Question: at which biaxial strain in the (0001) plane does the minimum optical phonon frequency of AlN (wurtzite) reach 231.58 cm⁻¹, within 0.40 cm⁻¹? Answered by calculations with PBEsol in Quantum ESPRESSO 7.5. The calculations can be done at -0.75, 0, +0.75 and +1.5 % and at no other settings.

Starting at 0 %, the result is 234.43 cm⁻¹. Result too high, direction unknown from one point. Run at +1.5 % gives 240.22 cm⁻¹. A linear estimate gives about −0.74 %. Run at −0.75 %, nearest possible: 231.30 cm⁻¹. That meets the target 231.58 cm⁻¹ within tolerance. Search stopped after three runs.